The question is at which biaxial strain in the (001) plane the strain normal to the plane of Y3ScCu4 (Im-3m) reaches −1.1 %, within 0.2 %, and PET-MAD-S 1.6 calculations in UPET 0.3.1 are used to find it. Runs are only possible at -3, -1.5, +1.5 and +3 %, so the answer has to come from one of those settings.

Starting at −1.5 %, the calculation yields 1.2 %. The value so far is too high, and since a crystal that is stretched in a plane usually gets thinner across it, the next setting to try is +1.5 %, which gives −1.1 %. That meets the target within the tolerance, so we can stop here.